Finding the pressure that gives FeC5O5 (C2/c) a target lattice parameter b

We looked for the pressure that brings the lattice parameter b of FeC5O5 (C2/c) to 6.2061 Å (tolerance 0.0200 Å), calculating with rVV10 in the unnamed code. We can carry out calculations at 0, 2, 4 and 6 GPa, and at no other settings.

The run at 0 GPa comes out at 6.6792 Å. The current value is too high. As pressure usually shortens the lattice parameters, 4 GPa is the sensible next step, and it gives 6.3067 Å. A straight line through the last two runs reaches the target at about 5.1 GPa. The nearest available setting is 6 GPa, which gives 6.2124 Å. That falls within the tolerance, which ends the search after three runs.

The table below summarises each run in turn, in the order carried out.

| pressure (GPa) | b (Å) |
|---|---|
| 0 | 6.6792 |
| 4 | 6.3067 |
| 6 | 6.2124 |